**Searching films that contain nitrogen for a target electron affinity**

Among 11 films that contain nitrogen, we searched for one with an electron affinity of 1.188 eV, within 0.100 eV, calculating the electron affinity with r2SCAN+rVV10 in VASP for one candidate at a time. Prior to these calculations, the structures were relaxed with PBEsol. The band gap of each candidate, known from earlier calculations, is listed below.

| candidate | crystal structure | film | band gap (eV) |
|---|---|---|---|
| InN(10-10) | wurtzite | 12.3 Å | 0.3 |
| Na2LiN3O6(010) | Imm2 | 15.4 Å | 2.6 |
| Al3In2N5(001) | – | 10 Å, In at the surface | 0.4 |
| GaN(10-10) | wurtzite | 11.0 Å | 1.9 |
| AlGaInN3(010) | Cm | 14.7 Å | 1.6 |
| GaAlN2(11-20) | R3m | 9.4 Å | 2.5 |
| GaInN2(11-20) | P3m1 | 10.1 Å | 1.0 |
| AlN(001) | – | 10 Å, Al at the surface | 3.8 |
| Sc4InN5(001) | I4/m | 4.5 Å | 1.9 |
| Ga2In2AsP2N(11-20) | – | 8 Å, N at the surface | 1.3 |
| AlBN2(11-20) | – | 9 Å, Al at the surface | 3.1 |

Earlier results for films that contain nitrogen showed that those with a larger band gap mostly had a smaller electron affinity. This trend guided the choice of candidates.

We began with Sc4InN5(001), which gave 2.167 eV. To lower the result, we selected Na2LiN3O6(010), whose band gap of 2.6 eV was larger, and obtained 2.777 eV. Against the expected tendency, Na2LiN3O6(010) gave a value further from the target. The band gap was therefore not the only factor, and the search went on. Since the value exceeded the target, the next candidate was chosen with a larger band gap. The calculation for AlN(001) (3.8 eV) yielded 1.223 eV. This crystal was therefore identified as the one sought, and the search ended after three runs.